### W3MoSe7S (P3m1): finding the biaxial strain in the (0001) plane that gives the wanted volume per atom

We want the volume per atom of W3MoSe7S (P3m1) to be 20.9 Å³, give or take 0.1 Å³. The setting we change is the biaxial strain in the (0001) plane. Each run is a rev-vdW-DF2 calculation in VASP 6.6.1. Pick from -1, 0, +1 and +2 %. Those are the only settings we can run.

The first run, at 0 %, gives 20.2 Å³.

With the value too low, we look to what we know: stretching a crystal usually gives it more volume. This points to +2 %, which gives 20.9 Å³. Good, that is within the tolerance. No more runs are needed.